Finding the pressure that gives MoN2 (P6_3/mmc) a set maximum zone-centre phonon frequency without LO shift

At which pressure does the maximum zone-centre phonon frequency without LO shift of MoN2 (P6_3/mmc) come to 1227 cm⁻¹, within 5 cm⁻¹? We find out with r2SCAN in VASP 6.6.1. Our data set gives results at 0, 5, 10, 15 and 20 GPa only.

Run one uses 15 GPa and yields 1203 cm⁻¹. This is below the target. We do not yet know the direction, so a second run at 10 GPa follows. It yields 1178 cm⁻¹. The last two runs give a linear estimate of about 19.8 GPa. We choose 20 GPa, the closest setting, and find 1226 cm⁻¹. We are within the tolerance now, and the search stops after three runs.